For TiSiO4 (I4_1md), a change in volume per atom of −2.214 % is targeted, with a tolerance of 0.080 %. The pressure is varied, and each setting is calculated with rigid-ion Morse in LAMMPS. The search is restricted to 1.5, 3, 4.5 and 6 GPa, since runs are possible at these settings alone.

A first calculation is made at 1.5 GPa. It yields −0.595 %. The first run was made at an extreme setting. Its result was too high. This left only the settings on one side as candidates. The next choice was 4.5 GPa, which gave −1.717 %.

A straight line through the last two runs reaches the target at about 5.8 GPa. The nearest available setting is 6 GPa, which gives −2.248 %. This result lies within the tolerance, so the search ends here.